**Dependence of the density of Sb2Te2S (Cm) on the pressure**

At what pressure does the density of Sb2Te2S (Cm) come to 6.17 g/cm³, within 0.05 g/cm³? To find out, calculations were run with rev-vdW-DF2 in VASP. Calculations are available only at the settings 0, 1.5, 3, 4.5 and 6 GPa.

The search begins at 0 GPa, where the result is 5.84 g/cm³. At this stage the value was too low. It is known that pressure raises the density. The search therefore turned to 3 GPa, and the result was 6.39 g/cm³. A straight line through the last two runs reaches the target at about 1.8 GPa. The nearest available setting is 1.5 GPa, which gives 6.16 g/cm³. That result is within the tolerance, and the search is complete after three runs.

The following table summarizes every run in the order in which it was performed.

| pressure (GPa) | density (g/cm³) |
|---|---|
| 0 | 5.84 |
| 3 | 6.39 |
| 1.5 | 6.16 |